Finding the biaxial strain in the (10-10) plane that gives Li4ZnIn2Co (R3m) a chosen mean nearest-neighbour distance

Using SIESTA 5.4.2 with WC, we search for the biaxial strain in the (10-10) plane at which Li4ZnIn2Co (R3m) reaches a mean nearest-neighbour distance of 2.6221 Å, within 0.0020 Å. Calculations are available only at the following settings: -1.6, -0.8, 0, +0.8 and +1.6 %.

The first run, at +0.8 %, gives 2.6640 Å.

The value so far is too high. Since stretching a crystal usually moves its atoms apart, the next setting should lie on the side this indicates, so we try −0.8 %. It gives 2.6386 Å.

If we draw a straight line through the last two results, it meets the target near −1.84 %. We run at −1.6 %, the closest setting available, and obtain 2.6223 Å.

That is close enough to 2.6221 Å, and the search stops after three runs.